Aim: find the biaxial strain in the (010) plane at which the volume per atom of Ni3Ag3Sn2 (Pmm2) reaches 15.209 Å³, within 0.010 Å³. Calculations with PBEsol in VASP answer this. Runs are possible only at -1, -0.5, 0, +0.5 and +1 %.

Run 1 is at 0 %. It gives 15.236 Å³. The value is too high. We know that stretching a crystal usually gives it more volume. So we move to −1 %. The result is 15.139 Å³. Drawing a straight line through the last two results points to about −0.28 %. The next run is at −0.5 %, the nearest possible. It gives 15.183 Å³. Between −0.5 % and 0 % there is no further setting. The target 15.209 Å³ lies between their results. Neither is within the tolerance. We report −0.5 % as the closest, with 15.183 Å³. A straight line through the two results gives about −0.25 %.